At which biaxial strain in the (100) plane does the volume per atom of MnCuSb (I-4m2) reach 18.825 Å³, within 0.030 Å³? I answer this with MACE-MPA-0 calculations in MACE 0.3.16. For this exercise, runs are possible at -1, 0, +1 and +2 % only.

I begin with 0 %, which yields 19.035 Å³.

The current result is too high. I use the fact that stretching a crystal usually gives it more volume to choose the side, and run −1 %. The result is 18.832 Å³. This meets the target of 18.825 Å³ within the tolerance, and the search stops.